To locate the strain along [1-100] under uniaxial stress that brings the maximum zone-centre phonon frequency without LO shift of ZnO (wurtzite) to 510.8 cm⁻¹ (tolerance 0.4 cm⁻¹), we carried out a series of PBE calculations with the unnamed plane-wave code. Calculations are available only at the following settings: -1.6, -0.8, 0, +0.8 and +1.6 %.

The first setting, 0 %, gives a value of 508.5 cm⁻¹. The value falls short of the target. To establish the direction of change, a second calculation was performed at -1.6 %, yielding 512.4 cm⁻¹. A linear estimate from the last two results places the target near -0.94 %. At the closest available setting, -0.8 %, we obtain 510.5 cm⁻¹. This lies within the tolerance of the target value, and the search therefore stops here.